## A crystal with the target minimum direct gap among crystals of three elements

I want to find which of 10 crystals of three elements has a minimum direct gap of 2.19 eV, within 0.10 eV. I calculate the minimum direct gap one candidate at a time with rMS-RPBEl in VASP 6.6.1. The geometries come from an earlier relaxation with HSE06.

Below are the candidates with their known mean atomic mass.

```json
[
  {"candidate": "SrW2O6 (C2/m)", "mean atomic mass (u)": 61.3},
  {"candidate": "ZrCdO3 (R-3)", "mean atomic mass (u)": 50.3},
  {"candidate": "Hf2CN4 (P-3m1)", "mean atomic mass (u)": 60.7},
  {"candidate": "CdZnS2 (I-42d)", "mean atomic mass (u)": 60.5},
  {"candidate": "Ga2B3N5 (Cm)", "mean atomic mass (u)": 24.2},
  {"candidate": "VInO4 (I4_1/a)", "mean atomic mass (u)": 38.3},
  {"candidate": "MgZrO3 (R-3)", "mean atomic mass (u)": 32.7},
  {"candidate": "Ag2SeO4 (Fddd)", "mean atomic mass (u)": 51.2},
  {"candidate": "ScInS2 (P6_3/mmc)", "mean atomic mass (u)": 56.0},
  {"candidate": "SrSnO3 (I4/mcm)", "mean atomic mass (u)": 50.9}
]
```

The choice is guided by earlier results for crystals of three elements, where a higher mean atomic mass has mostly come with a smaller minimum direct gap.

The first candidate is Ga2B3N5, and its minimum direct gap comes out as 3.97 eV.

Too high, so I move to a higher mean atomic mass and pick VInO4 (38.3 u). The result is 2.10 eV.

I stopped here, since this crystal fits the target of 2.19 eV.